The aim was a Fermi velocity of 5.67 ×10⁵ m/s for MnCo2Si (Heusler), within 0.01 ×10⁵ m/s, by varying the biaxial strain in the (001) plane. Calculations used SCAN in VASP. The structures used here had been relaxed with PBEsol. Only -1.6, -0.8, 0, +0.8 and +1.6 % are available as settings for the runs.

A first calculation at 0 % yields 5.60 ×10⁵ m/s.

This is too low. To find the direction, we made a second run at -1.6 %, which gives 5.67 ×10⁵ m/s.

This is within the tolerance, and the search ends.